Biaxial strain in the (001) plane as a control parameter for the minimum direct gap of Ba2SnO4 (I4/mmm)

The aim here is to find the biaxial strain in the (001) plane at which the minimum direct gap of Ba2SnO4 (I4/mmm) equals 2.748 eV to within 0.009 eV. The calculations use LDA as implemented in Quantum ESPRESSO. The structures were taken from an earlier relaxation with PBE. Calculations are available only at -3.6, -2.4, -1.2 and 0 %.

The search starts at 0 %, where the result is 2.692 eV. A value that is too low at the extreme setting of the range leaves only one direction open. The search continued with −2.4 % and obtained 2.812 eV.

From a linear estimate through the last two points, the target lies at about −1.1 %. The next run therefore uses −1.2 % and gives 2.751 eV. This lies within the tolerance, and the search ends after three runs.